Matching the minimum optical phonon frequency of TiAg3 (P6_3/mmc) to a goal through the biaxial strain in the (0001) plane

At what biaxial strain in the (0001) plane does the minimum optical phonon frequency of TiAg3 (P6_3/mmc) come to 61.05 cm⁻¹, within 0.60 cm⁻¹? Calculations with EAM in LAMMPS answer this. The available settings are limited to -2, -1, 0, +1 and +2 %.

Our first try is at −1 %, which gives 71.77 cm⁻¹. Since the value is too high and one run shows no direction, we add a run at +1 %. It comes out at 66.89 cm⁻¹.

The last step went the right way but not far enough, so we go on to +2 %. It gives 61.04 cm⁻¹. This is close enough to the target, and no further runs are needed.